We searched 9 crystals that contain tin for an elastic constant C44 of 27 GPa within 1 GPa, running PET-OMAD-S in UPET 0.3.1 on one candidate at a time. Values of volume per atom for all candidates were already available from earlier calculations:

| candidate | structure | volume per atom (Å³) |
|---|---|---|
| HfSnS4 | I-4 | 28.0 |
| ZnSn2Se3 | P-3m1 | 23.4 |
| SiSn7 | P3m1 | 32.7 |
| ScAgSn | half-Heusler | 22.1 |
| Ta6SnPb | Pm-3 | 18.4 |
| Sr2CdHg4Sn | R-3m | 25.4 |
| LiMgAgSn | F-43m | 18.3 |
| ZrSn3S8 | R-3m | 23.0 |
| LiMgPdSn | F-43m | 16.6 |

Earlier results for crystals that contain tin showed that those with a larger volume per atom mostly had a lower elastic constant C44, and this guided the choice.

The search began with SiSn7, at 17 GPa. The value fell short of the target, so we moved to a smaller volume per atom and took HfSnS4 (28.0 Å³), which gave 11 GPa. Against the rule, the result for HfSnS4 was further from the target. Factors other than the volume per atom played a part, and the search went on. To bring the value up, we picked ZnSn2Se3, with a smaller volume per atom of 23.4 Å³, and obtained 27 GPa. This crystal was the one sought, which ended the search.